### Screening films with (001) faces that contain sulfur by electron affinity

Among 8 films with (001) faces that contain sulfur, which one reaches an electron affinity of 3.687 eV within 0.060 eV? The electron affinity is calculated for a single candidate at a time, using PBE in SIESTA 5.4.2. The table below gives the band gap for each candidate, as obtained in earlier calculations.

```
candidate	crystal structure	film	band gap (eV)
Na4SnS4(001)	P-42_1c	14.0 Å	2.06
TiCu4S4(001)	I-42m	10.7 Å	0.95
CaS(001)	rock salt	8.5 Å	2.57
Ti3S2O4(001)	–	7 Å, S at the surface	1.07
AlGaS3(001)	C2/m	20.6 Å	1.31
TiS2(001)	Fd-3m	4.8 Å	0.70
Hf5S2O8(001)	–	13 Å, S at the surface	2.57
PtSiS(001)	P2_13	5.8 Å	0.96
```

Previous results for films with (001) faces that contain sulfur point to a simple trend, in which those with a larger band gap mostly have a smaller electron affinity. The choice of candidates follows this trend.

For the first candidate, TiS2(001), the calculation gives 5.138 eV.

That is too high, so next comes a crystal with a larger band gap: Na4SnS4(001), whose band gap is 2.06 eV. It gives 3.652 eV.

This is the crystal we were looking for, and the search ends here.